Here we look for the biaxial strain in the (001) plane at which the band gap of NaF (rock salt) equals 6.38 eV, within 0.01 eV, based on AM05 calculations in Elk 10.4.9. The structures used here come from an earlier relaxation with PBEsol. Runs are available only at the following settings: -0.5, 0, +0.5 and +1 %.

The search starts at 0 %, which gives 6.34 eV.

Too low so far. To find out which way to move, a second run is done at +0.5 %, with a result of 6.30 eV.

A linear estimate from the last two runs points to about -0.50 %. The run is made at -0.5 %, the nearest available setting, and yields 6.38 eV.

That is within the tolerance of the target, so the search ends after three runs in total.